## Determination of the strain along [001] under uniaxial stress that gives GeO2 (P4_2/mnm) the required volume per atom

This section describes a search for the strain along [001] under uniaxial stress that brings the volume per atom of GeO2 (P4_2/mnm) to 9.447 Å³, within 0.004 Å³. All runs use PBEsol in Quantum ESPRESSO. Calculations are available only at the following settings: -1, 0, +1 and +2 %.

Starting at +1 %, the value obtained is 9.421 Å³. At this stage the result is too low. It is known that stretching a crystal usually gives it more volume. The search therefore moves to +2 %, where the calculated value is 9.448 Å³. This result is within the tolerance, and the search ends after two runs. Interpolation between the calculated points places the exact value of 9.447 Å³ at approximately +1.96 %.